Target: a mean nearest-neighbour distance of 1.8134 Å, within 0.0200 Å, among 13 crystals of space group P-6m2 that contain nitrogen. Each candidate is calculated separately with PBE+D3(BJ) in VASP. Candidates and their known mean atomic mass:

| candidate | mean atomic mass (u) |
|---|---|
| ZnSiN2 | 30 |
| CaLuH2N | 46 |
| ScB2N3 | 18 |
| B7SbN8 | 19 |
| ZnSnN2 | 53 |
| AlIn5N6 | 57 |
| Al4B4SbAs3N4 | 35 |
| CuSiN2 | 30 |
| LiVBrN | 38 |
| ZnGeN2 | 42 |
| AlPN2 | 21 |
| AlB2N3 | 15 |
| NbMoBr2N2 | 63 |

The selection uses a trend seen in earlier results for crystals of space group P-6m2 that contain nitrogen: a higher mean atomic mass mostly comes with a larger mean nearest-neighbour distance. The first candidate is ScB2N3. Its mean nearest-neighbour distance comes out as 1.6570 Å. Below target, so the next choice is ZnSiN2, with a higher mean atomic mass of 30 u. It yields 1.8134 Å. This meets the target within the tolerance, and the search among the crystals ends here.